Task: find the strain along [1-100] under uniaxial stress at which the uniaxial stress of MoP (P6_3/mmc) reaches −3.27 GPa, within 0.60 GPa. Calculations with PET-OMAD-S in UPET 0.3.1. Runs are available only at -3, -1.5, +1.5 and +3 %.

First run at −3 % gives −6.88 GPa.

Value so far is too low. Since more stretching needs more tensile stress, the next setting is −1.5 %, which gives −3.27 GPa. This is within the tolerance around the target of −3.27 GPa, so the search ends here after two runs.